For Si3GeO8 (Pmmm), the shear strain between [001] and [100] is sought at which the mean nearest-neighbour distance amounts to 1.8231 Å, with a tolerance of 0.0010 Å. Calculations with rigid-ion Morse in LAMMPS serve to find it. The settings open to calculation are restricted to 0, +0.75, +1.5 and +2.25 %.

The starting point is 0 %, for which 1.8251 Å is found.

A value that is too high was obtained in the first run, which used the end point of the range of settings. The remaining settings all lie on one side of it, and +1.5 % is taken next. It gives 1.8149 Å.

With the target enclosed by the runs at 0 % and +1.5 %, the intermediate setting +0.75 % is chosen next. It gives 1.8200 Å.

Although the results for the neighbouring settings 0 % and +0.75 % lie on either side of the target of 1.8231 Å, both fall outside the tolerance. The best available result is therefore that for 0 %, namely 1.8251 Å. If the result is assumed to vary linearly between 0 % and +0.75 %, the target corresponds to about +0.29 %.